The task is to find the biaxial strain in the (0001) plane at which Si3Ge3N8 (R-3m) has a band gap of 2.548 eV, within 0.004 eV. Calculations with PBE in VASP provide the answer. For this task, you pick your runs from 0, +0.5, +1 and +1.5 % and from nothing else.

Run one uses +1.5 % and returns 2.451 eV. The first value is too low, and the setting behind it already lies at the edge of the range. The remaining candidates all lie on one side, and +0.5 % comes next. It yields 2.536 eV. The last step went the right way but not far enough, so the next run goes further, to 0 %. It gives 2.545 eV. The value is within the tolerance, and the search ends after three runs.